## Finding the share of Sn replaced by Hf that gives CaSnO3 (Pnma) a chosen formation energy

Which share of Sn replaced by Hf gives CaSnO3 (Pnma) a formation energy of −3.4458 eV/atom, within 0.0600 eV/atom? To find out, we calculate the formation energy with LDA in VASP at several settings. Only the settings 0, 25, 50, 75 and 100 % are open to calculation, and no values in between can be tried.

The first run, at 25 %, gives −2.9684 eV/atom. Too high, then. One point says nothing about direction, so we add a run at 50 % and obtain −3.2602 eV/atom.

By a straight-line estimate from the two latest runs, we need about 66 %. The closest setting is 75 %, which gives −3.5466 eV/atom. Between 50 % and 75 % the result passes −3.4458 eV/atom, but there is no setting in between to try, and neither end lies close enough. We report 75 % as the closest, with −3.5466 eV/atom. A linear estimate places the target near 66 %.